The question is which biaxial strain in the (110) plane gives Ba2TiNbO6 (P4/mmm) a density of 6.628 g/cm³, to within 0.020 g/cm³, and it is answered by LDA calculations in SIESTA. Here the available settings are -2, -1, 0, +1 and +2 %, and results exist for no others.

Starting at -2 %, the result is 6.799 g/cm³. The result up to now is too high. It is known that stretching a crystal usually lowers its density, so the setting should be changed in that sense, and we therefore try 0 %, obtaining 6.622 g/cm³. That is close enough to the target, and the search is complete after two runs. By interpolation between the runs, the exact target of 6.628 g/cm³ corresponds to about -0.07 %.